We want to find the biaxial strain in the (0001) plane at which TiMo3Te4Se4 (P3m1) has a volume per atom of 22.682 Å³, within 0.070 Å³. The runs are done with PBE+D3(BJ), using GPAW 26.7.0. The calculations are limited to a fixed set of settings, namely -2, -1, 0, +1 and +2 %, and no values in between are available.

We begin at 0 % and obtain 22.046 Å³. The value so far is too low. Since stretching a crystal usually gives it more volume, the next setting should lie on the side this indicates, and so we take +1 %, which gives 22.373 Å³. If we draw a straight line through the last two points, it meets the target near +1.9 %. We take +2 %, the closest setting we have, and obtain 22.691 Å³. With this the target of 22.682 Å³ is reached within the tolerance, and the search ends after three runs.